Finding the biaxial strain in the (001) plane for a set band gap in SeO2 (Pmc2_1)

The search varies the biaxial strain in the (001) plane until the band gap of SeO2 (Pmc2_1) matches 3.40 eV within 0.01 eV, using PBE+D3(BJ) in VASP. Runs are possible at -1, 0, +1 and +2 % only.

At 0 %, the first calculation gives 3.50 eV. The result lies above the target. A second run at -1 % shows the direction and gives 3.59 eV. The last two runs, joined by a straight line, point to about +1.1 %. The search takes +1 %, the nearest available, and obtains 3.41 eV. This meets the target of 3.40 eV within the tolerance, so no further run follows.